This section traces a search for the share of S replaced by Se at which the density of SnS (Cmc2_1) equals 5.199 g/cm³, within 0.050 g/cm³, based on rev-vdW-DF2 calculations performed in VASP. No settings other than 0, 25, 62.5, 87.5 and 100 % were considered in the runs.

Starting at 100 %, the result is 6.058 g/cm³. A value that is too high at the very end of the range leaves only one direction open. The search accordingly moves to 62.5 %, where the result is 5.699 g/cm³. From a linear estimate based on the last two runs, the target should lie near 10 %. A run at the nearest available setting, 0 %, gives 5.107 g/cm³. Because the target falls between the results at 0 % and 62.5 %, the next choice is 25 %, lying in between, which returns 5.346 g/cm³. Between the adjacent settings 0 % and 25 %, the results enclose the target of 5.199 g/cm³, but each lies outside the tolerance, so no setting qualifies. The closest result, 5.107 g/cm³, comes from 0 %. A linear estimate puts the crossing at about 10 %.